# Screening crystals of space group Cmcm for a given maximum zone-centre phonon frequency without LO shift

This section looks for a crystal among 9 crystals of space group Cmcm whose maximum zone-centre phonon frequency without LO shift is 1375.2 cm⁻¹, give or take 20.0 cm⁻¹. Candidates are calculated one by one with LDA in CP2K 2026.2.

The mean atomic mass is already known for each candidate and is listed below.

```
candidate  mean atomic mass (u)
InCl                         75
C                            12
AlSb                         74
InI                         121
Si                           28
InBr                         97
AlGa                         48
CaSn                         79
CaGe                         56
```

The choice is guided by earlier results for crystals of space group Cmcm: those whose mean atomic mass is higher mostly have a maximum zone-centre phonon frequency without LO shift that is lower.

Our first calculation, for Si, yields 538.6 cm⁻¹.

The value falls short, so we move to C, with a lower mean atomic mass of 12 u, and obtain 1369.9 cm⁻¹.

This crystal fits the target of 1375.2 cm⁻¹, which ends the search.